Which of 8 crystals with the wurtzite structure has a band gap of 0.4 eV, within 0.1 eV? The band gap is calculated with rev-vdW-DF2 in VASP 6.6.1, one candidate at a time. Before these calculations, the structures had been relaxed with PBE.

The table lists the known mean atomic mass of every candidate.

\begin{tabular}{lr}
\hline
candidate & mean atomic mass (u) \\
\hline
InAs & 94.9 \\
GaP & 50.3 \\
InP & 72.9 \\
SiGe & 50.4 \\
AlP & 29.0 \\
SiC & 20.0 \\
ZnTe & 96.5 \\
BP & 20.9 \\
\hline
\end{tabular}

For crystals with the wurtzite structure, earlier results link a higher mean atomic mass to a smaller band gap in most cases. The choice of the next candidate follows this trend.

The calculation for GaP comes first and yields 1.2 eV. Too high, so the search moves to a higher mean atomic mass. The choice is InAs, with 94.9 u, which gives 0.0 eV. A straight line through the last two results puts the target at a mean atomic mass of about 80.0 u. Of the crystals left, InP comes nearest (72.9 u) and gives 0.4 eV. This crystal meets the target of 0.4 eV within the tolerance and is the one that was looked for.